We search 10 crystals that contain sodium for a density of 1.9 g/cm³. The tolerance is 0.2 g/cm³. Candidates are calculated one after the other with PBE in VASP. Below, each candidate appears with its known mean atomic mass.

```
candidate  structure  mean atomic mass (u)
NaF             Pmmn                 20.99
NaH3            C2/m                  6.50
NaAl6          Im-3m                 26.41
NaPd           P-62m                 64.70
Na2Sr2Te3     P6/mmm                 86.29
NaAsTe3         R-3c                 96.14
Na2Al2O         P6mm                 23.19
Na4AgS3         P2/m                 37.00
NaCu       rock salt                 43.27
NaOs2          P-3m1                134.48
```

In earlier results for crystals that contain sodium, a higher density mostly comes with a higher mean atomic mass. Candidates are chosen with this in mind. The search begins with NaAsTe3, which gives 5.4 g/cm³. Too high, so a crystal with a lower mean atomic mass is tried: NaPd, at 64.70 u, which gives 5.7 g/cm³. Against expectation, NaPd moved the result away from the target. Mean atomic mass is only part of the picture. The search continues. Since the value is too high, we try Na2Al2O. Its mean atomic mass of 23.19 u is lower. The result is 1.8 g/cm³. It meets the target within the tolerance. The search ends after three runs.